# Worked exercise: screening crystals of space group Imm2 for a given effective electron mass

We searched among 12 crystals of space group Imm2 for one with an effective electron mass of 1.535 mₑ, within 0.060 mₑ, calculating the effective electron mass of one candidate at a time with r2SCAN in VASP 6.6.1. We took the crystal structures as previously relaxed with PBE. The band gap of each candidate was already known from earlier calculations and is listed below.

```
candidate    band gap (eV)
Ga2B3PN4               1.3
Al2In3Sb3P2            0.5
Al3SbAs2               1.4
BaHfAl2O6              4.4
Zn4HgTeSe4             0.8
SrHfAl2O6              4.5
Si4GeSn                0.5
AlGaInP3               1.8
Ga3In2AsP4             1.1
YSc2In2N5              1.4
BaZrAl2O6              3.8
ScAlInN3               2.3
```

Earlier data on crystals of space group Imm2 showed a larger band gap mostly paired with a larger effective electron mass. The next candidate was chosen with this in mind.

1. A first run was made for Zn4HgTeSe4, giving 0.085 mₑ.
2. The value lay below the target, so the search moved to a larger band gap. For BaHfAl2O6, with 4.4 eV, the calculation gave 1.528 mₑ.

This crystal met the target within the tolerance, and the search ended after two runs.